## Tuning the maximum zone-centre phonon frequency without LO shift of ScIn3N4 (Pm-3m) by adjusting the strain along [111] under uniaxial stress

This search looks for the strain along [111] under uniaxial stress that brings the maximum zone-centre phonon frequency without LO shift of ScIn3N4 (Pm-3m) to 484 cm⁻¹, with a tolerance of 1 cm⁻¹, using PBE calculations run in VASP 6.6.1. Only the settings -2.4, -1.2, 0, +1.2 and +2.4 % were available for the runs.

The first run, at 0 %, gives 471 cm⁻¹. The value is below the target. Since one run alone does not indicate the direction, we try +2.4 %, which gives 460 cm⁻¹.

Drawing a straight line through the two most recent points gives roughly -2.8 % for the target. The closest setting we can use is -2.4 %, and it yields 485 cm⁻¹. This lies within the tolerance, which completes the search.